Solving for pressure: the lattice parameter c of Cd3Br4F2 (I4/mmm)

We look for the pressure that brings the lattice parameter c of Cd3Br4F2 (I4/mmm) to 8.395 Å within 0.010 Å, using PET-OMat-S in UPET 0.3.1. Runs are possible at 0, 1.5, 3 and 4.5 GPa, and at no other setting.

The search begins at 0 GPa, which gives 8.631 Å.

We know that pressure usually shortens the lattice parameters. With the current value too high, this points to 3 GPa, which yields 8.467 Å.

The linear estimate from the last two runs points to about 4.3 GPa. We run at 4.5 GPa, the closest available setting, and obtain 8.400 Å.

That is close enough to the target 8.395 Å, and the search ends. It takes three runs in total.